To find the biaxial strain in the (001) plane at which InCoCuSb (Pmn2_1) had a mean nearest-neighbour distance of 2.553 Å, within 0.003 Å, a series of PET-OMat-S calculations was run in UPET 0.3.1. Runs could be performed only at -1.2, 0, +1.2 and +2.4 %.

The first run, at −1.2 %, gave 2.545 Å. The value so far was too low. Since stretching a crystal usually moves its atoms apart, the next run used 0 %, which gave 2.558 Å. For −1.2 % and 0 %, two neighbouring settings, the results enclosed the target of 2.553 Å without either coming within the tolerance. I therefore recorded 0 % as the closest, with 2.558 Å. Along a straight line between the two results, the target was reached at about −0.5 %.